# Pressure as a means of setting the Young's modulus of Ag (fcc)

The aim is to identify the pressure for which Ag (fcc) exhibits a Young's modulus of 130.59 GPa within 2.00 GPa. The calculations employ PBEsol as implemented in VASP. In the present work, only the settings 0, 3, 6 and 9 GPa were accessible to calculation.

An initial calculation at 3 GPa yields 108.48 GPa. The first value is below the target, and a single point cannot show the trend. A run at 6 GPa therefore follows, giving 119.25 GPa. The straight line through the preceding two runs meets the target at roughly 9.2 GPa. At the nearest available setting, 9 GPa, the result is 129.64 GPa. This value lies within the tolerance, and the search therefore ends after three runs.